Here the aim is to find, among 12 crystals of space group P-6m2, one with a formation energy of -1.05 eV/atom, within 0.06 eV/atom. The calculations use MACE-MPA-0 in MACE 0.3.16 and cover one candidate at a time. The following table collects known values. It lists the mean nearest-neighbour distance of each candidate, as found in earlier calculations.

```
candidate     mean nearest-neighbour distance (Å)
ScHf4AlN2                                    2.45
Ta3CN2                                       2.23
CaMg9FeCo                                    2.79
CaAlGe                                       2.73
Sc2AlP3                                      2.61
Ti6CoCu                                      2.69
Zr5HfN6                                      2.29
TiNb3C2N2                                    2.20
La2Be3As4                                    2.39
NdFeAuSi3                                    2.56
K2NbAuO4                                     2.15
Y2Fe2Ni6CuPt                                 2.51
```

For crystals of space group P-6m2, a larger mean nearest-neighbour distance mostly goes with a higher formation energy. The search uses this as a guide. The first calculation is for Ti6CoCu. Its formation energy is -0.03 eV/atom. The result is too high. The next candidate is Zr5HfN6, with a smaller mean nearest-neighbour distance of 2.29 Å. It gives -1.71 eV/atom. On a straight line through the last two points, the target lies at a mean nearest-neighbour distance of about 2.45 Å. ScHf4AlN2, with 2.45 Å, is nearest among those left. Its result is -1.02 eV/atom. This is the crystal that was looked for. The search ends here.